# Finding the biaxial strain in the (0001) plane that gives InAlN2 (R-3m) a chosen minimum direct gap

Runs with PBEsol in VASP 6.6.1 are used to find the biaxial strain in the (0001) plane that brings the minimum direct gap of InAlN2 (R-3m) to 2.01 eV, within 0.02 eV. Calculations are available only at -1, 0, +1 and +2 %.

The first result, at 0 %, is 2.28 eV. This is too high, and one run does not show which way to go, so a second run follows at -1 %. It gives 2.41 eV. A straight line through the last two runs reaches the target at about +2.1 %. The nearest available setting, +2 %, gives 2.01 eV. The search therefore ends, since the result is within the tolerance.